We look for the share of As replaced by P at which AlInAs2 (P-4m2) has a mean nearest-neighbour distance of 2.5117 Å, within 0.0050 Å. The runs use PET-OMAD-S in UPET. Calculations exist for 0, 25, 50, 75 and 100 % and for no other settings.

A first calculation at 75 % returns 2.4308 Å. Below target. With only one run the direction is unclear, so we test 50 %, which gives 2.4502 Å. The last step went the right way but not far enough. The next run, at 25 %, gives 2.4604 Å. Still short of the target. We go on to 0 %, which gives 2.5124 Å. This lies within the tolerance of the target. The search took four runs.

The table below lists all runs in the order they were made.

| share replaced (%) | mean nearest-neighbour distance (Å) |
|---|---|
| 75 | 2.4308 |
| 50 | 2.4502 |
| 25 | 2.4604 |
| 0 | 2.5124 |